The target is a mean nearest-neighbour distance of 1.531 Å for C (diamond), within 0.002 Å. The corresponding biaxial strain in the (001) plane is located by a sequence of AIREBO calculations in LAMMPS 22 Jul 2025. The set of settings at which runs are possible is limited to -2, -1, 0, +1 and +2 %.

The first run, at 0 %, gives 1.540 Å. The current value is too high. It is known that stretching a crystal usually moves its atoms apart. The search therefore moves to -2 %, which yields 1.522 Å. A linear estimate from the last two runs gives about -1.0 %. Since -1 % is the nearest available setting, it is used next, yielding 1.531 Å. Since this is within the tolerance, the search terminates here, having required three runs.